**Finding the biaxial strain in the (001) plane at which Sr2BiAsO6 (I4/m) reaches a target band gap**

At which biaxial strain in the (001) plane the band gap of Sr2BiAsO6 (I4/m) comes to 1.866 eV, within 0.020 eV, is settled here by calculations with PBE in VASP. Only the settings -4.5, -3, -1.5 and 0 % were available for the runs.

With 0 % as the first setting, the result is 1.567 eV. Because the opening run already used the outermost setting and came out too low, the search could move in one direction only. The next run used -3 %, with the result 1.764 eV. According to a linear estimate from the last two runs, the target lies near -4.6 %. The closest available setting, -4.5 %, gives 1.870 eV. The tolerance is satisfied at this point, which concludes the search.